The question was at which pressure the mean nearest-neighbour distance of Pb2SeS (R-3m) reaches 2.963 Å, within 0.002 Å. I answered it with PBEsol calculations in Quantum ESPRESSO. Keep in mind that the calculations can only be done at 0, 0.5, 1 and 2 GPa.

At 0 GPa, the first result was 2.980 Å. With the current value too high, and given that pressure usually brings the atoms closer together, the sensible next step was 0.5 GPa. It produced 2.971 Å. Going by a straight line through the last two points, about 0.94 GPa should hit the target. The nearest setting, 1 GPa, gave 2.962 Å. This lands close enough to the target of 2.963 Å, and the search ended after three runs.